### Selecting from crystals that contain copper by effective electron mass

Target: effective electron mass of 1.471 mₑ ± 0.020 mₑ among 9 crystals that contain copper. Candidates are calculated one by one with r2SCAN in GPAW. The calculations used structures previously relaxed with PBE. From earlier calculations, the band gap of each candidate is known:

| candidate | structure | band gap (eV) |
|---|---|---|
| GaCuAsCl | I2_12_12_1 | 0.512 |
| In2Cu2Te3S | C2 | 0.296 |
| InCu7O4 | C2/m | 0.654 |
| GaCuS2 | I-42d | 1.035 |
| AlCuO2 | R-3m | 2.103 |
| LiCuAgTeS3I | P1 | 1.264 |
| Li2TiCu2S4 | Cm | 1.710 |
| GaCuSeS | I2_12_12_1 | 0.693 |
| LiGaInCuO4 | P3m1 | 0.390 |

Among crystals that contain copper, a larger band gap has mostly gone with a larger effective electron mass in earlier results. The search uses this to pick candidates.

Starting with GaCuS2: 0.156 mₑ. The result is too low. Moving to a larger band gap, Li2TiCu2S4 at 1.710 eV gives 1.464 mₑ. This crystal matches the target within the tolerance, which ends the search after two runs.